Finding the pressure that gives ZnCd2Te3 (I-4m2) the wanted volume per atom

The question here is at which pressure the volume per atom of ZnCd2Te3 (I-4m2) reaches 31.39 Å³, within 0.10 Å³. I answer it with calculations using Stillinger-Weber in LAMMPS 22 Jul 2025. The calculations can be set up at 0, 1, 2, 3 and 4 GPa, and at no other settings.

The run at 4 GPa comes out at 29.65 Å³. So far the result is too low. It is known that pressure lowers the volume per atom. That points to 2 GPa as the next setting, and it gives 30.72 Å³.

From the last two runs, a linear estimate gives 0.7 GPa. The closest setting available is 1 GPa, and it gives 31.33 Å³. The target of 31.39 Å³ is now met within the tolerance, so the search ends after three runs.